The question is at which pressure the density of BaTiO3 (cubic perovskite) reaches 6.19 g/cm³, within 0.01 g/cm³. Calculations with PBEsol in GPAW answer it. Runs are available only at 0, 1.5, 3 and 4.5 GPa.

The first setting is 0 GPa. It gives 6.13 g/cm³. So far the result is too low. Because pressure raises the density, the search moved to 3 GPa. That run gave 6.23 g/cm³. A linear estimate from the last two runs puts the target near 1.8 GPa. The closest setting is 1.5 GPa, which gives 6.18 g/cm³. This is within the tolerance of the target, so the search stops.

The table below lists all runs described above, in the order in which they were made.

```
pressure (GPa)	density (g/cm³)
0	6.13
3	6.23
1.5	6.18
```